### Finding the share of Al replaced by In at which AlSiCN (P3m1) reaches a target lattice parameter a

For AlSiCN (P3m1), the share of Al replaced by In is varied until the lattice parameter a comes to 3.09 Å, within 0.01 Å. The calculations use HSE06 in VASP 6.6.1. Only the settings 0, 33.3, 66.7 and 100 % are available for runs.

At 66.7 %, the result is 3.20 Å. This is above the target. One run does not show which way to go, so a second run is made at 100 %. It gives 3.25 Å. That moved away from the target. The next run is on the other side, at 33.3 %, and gives 3.14 Å. From the last two runs, a linear estimate gives roughly 3 %. The closest setting that can be used is 0 %. It yields 3.09 Å. This matches the target within tolerance. Four runs in total.